The question for this entry: which of 12 single layers has a minimum direct gap of 2.568 eV, within 0.070 eV? We calculate the minimum direct gap with SCAN in VASP 6.6.1, one candidate at a time.

Earlier calculations give the mean nearest-neighbour distance for each candidate, as listed below.

```
candidate,mean nearest-neighbour distance (Å)
GaS,2.3313
GaInSeS,2.4954
CdO,2.2677
GeO,1.9081
PtSe2,2.4910
SnO,2.1131
InI,3.1782
GaN,1.8387
Bi2Te2Se,3.0235
Sb2Te2Se,2.9561
AlGaIn2Te2Se2,2.5703
ZnCl2,2.4549
```

For single layers, earlier results show a minimum direct gap that is mostly smaller where the mean nearest-neighbour distance is larger. We let this guide which candidate to try. For GeO, the first candidate, the minimum direct gap is 3.040 eV. Too high. The next candidate is SnO, with a larger mean nearest-neighbour distance of 2.1131 Å, and it gives 2.565 eV. That meets the target of 2.568 eV within the tolerance, and the search stops here.